**Finding the pressure that gives Si2GeO6 (C222) a target lattice parameter a**

The aim is to find the pressure that brings the lattice parameter a of Si2GeO6 (C222) to 5.0141 Å, within 0.0080 Å. Each run is a rigid-ion Morse calculation in LAMMPS. For reference, the available settings are 0, 3, 6, 9 and 12 GPa, and no others.

Starting at 0 GPa, the calculation gives 5.0995 Å.

The value so far is too high. Since pressure usually shortens the lattice parameters, the next run moves to 6 GPa, which gives 5.0188 Å. With this, the target of 5.0141 Å is reached within the tolerance, and no further runs are needed.